# Setting the basal-plane lattice thermal conductivity at 300 K of LiBeP (P4/nmm) by varying the strain along [001] under uniaxial stress

We search for the strain along [001] under uniaxial stress that sets the basal-plane lattice thermal conductivity at 300 K of LiBeP (P4/nmm) to 11.96 W/(m K) within 0.06 W/(m K). Each run uses PBEsol in VASP 6.6.1. Calculations are available only at -0.75, 0, +0.75 and +1.5 %.

We start at -0.75 %. This gives 12.75 W/(m K).

The first run used a setting at one end of the range and gave a value that is too high. Only settings on one side remain. The next run therefore uses +0.75 %, which gives 11.92 W/(m K). This agrees with the target within the tolerance, and the search ends.